Search among 11 crystals that contain mercury for a Debye temperature of 108.24 K within 4.00 K, calculating one candidate at a time with PET-OMAD-S in UPET 0.3.1. The candidates, with mean atomic mass as already known:

```
candidate           mean atomic mass (u)
MgHg2SeS2 (I-4m2)                   94.8
Cu2HgGeTeSeS2 (Cm)                  83.9
ZnCdHg10Te12 (P1)                  154.8
Y2ZnHg (Heusler)                   110.9
LiHg (CsCl type)                   103.8
Hg4PbSe2S3 (I4mm)                  126.4
Mg2Zn3Hg3S8 (P3m1)                  68.9
BeHgS2 (R3m)                        68.4
ZnCdHgSe3 (Imm2)                   102.5
ZnCd3HgSe5 (Cc)                     99.8
HgTe (zinc blende)                 164.1
```

In earlier results for crystals that contain mercury, the Debye temperature is mostly lower when the mean atomic mass is higher. This is used to pick candidates.

1. The first candidate, Cu2HgGeTeSeS2, gives 220.47 K.
2. The result is too high, so ZnCdHg10Te12 follows, its mean atomic mass higher at 154.8 u. Result 132.73 K.
3. To bring the result down, HgTe was tried, having a higher mean atomic mass of 164.1 u. It gives 108.64 K.

That meets the target. The search ends with this crystal after three runs.